The question is which strain along [0001] under uniaxial stress brings the minimum direct gap of BaTiO3 (R3m) to 2.18 eV, within 0.03 eV. Calculations with PBEsol in GPAW answer it. The available settings are -4.5, -3, -1.5 and 0 %. No others can be run.

First setting: 0 %. Result: 2.55 eV.

The first setting lay at the edge of the range. The resulting value was too high. The search could only continue in one direction. It continued with -3 %. The value there is 2.20 eV. This is close enough to 2.18 eV. The search is complete.